# Finding a target formation energy among crystals that contain titanium

Which of 8 crystals that contain titanium has a formation energy of -0.608 eV/atom, within 0.100 eV/atom? We calculate the formation energy one candidate at a time with PBE in Quantum ESPRESSO.

Earlier calculations give the mean nearest-neighbour distance of each candidate, as the following table lists.

```
candidate      structure  mean nearest-neighbour distance (Å)
TiMo2               Fmmm                               2.6944
ZrTiSi2             Cmmm                               2.6487
Ti5C2N3             R-3m                               2.1318
Ti2Cu3RuW2          I4mm                               2.5880
TiCoGe             P-62m                               2.4689
Sc4Ti3O12            R-3                               2.0015
Ba2HfTiO6           P4mm                               2.1563
Sr4ZrHfTi2O12     I4/mmm                               2.1621
```

To choose candidates, we use a trend from earlier results: among crystals that contain titanium, a larger mean nearest-neighbour distance mostly comes with a higher formation energy. First we compute TiMo2 and find a formation energy of -0.068 eV/atom. Too high, so we turn to a smaller mean nearest-neighbour distance and pick Ti2Cu3RuW2 (2.5880 Å). The result is 0.021 eV/atom. The rule of thumb fails for Ti2Cu3RuW2: its result moves away from the target. The mean nearest-neighbour distance is not all that counts, and the search continues. We need a smaller mean nearest-neighbour distance and take TiCoGe, with 2.4689 Å. It returns -0.592 eV/atom. With this the target -0.608 eV/atom is reached, and this crystal is our answer. The search uses three runs.